### Search over pressure for the target lattice parameter a of KF (rock salt)

This entry tracks a search for the pressure that brings the lattice parameter a of KF (rock salt) to 4.898 Å, within 0.020 Å, using PBEsol calculations in VASP. Calculations are available only at the following settings: 0, 5, 10 and 15 GPa.

Starting from 0 GPa, the first result is 5.309 Å. The value so far is too high. Since pressure usually shortens the lattice parameters, the next setting to try is 10 GPa, which gives 4.991 Å. From the last two runs, a linear estimate places the target at about 12.9 GPa. At 15 GPa, the closest available setting, the result is 4.898 Å. That is close enough to the target of 4.898 Å, and the search ends.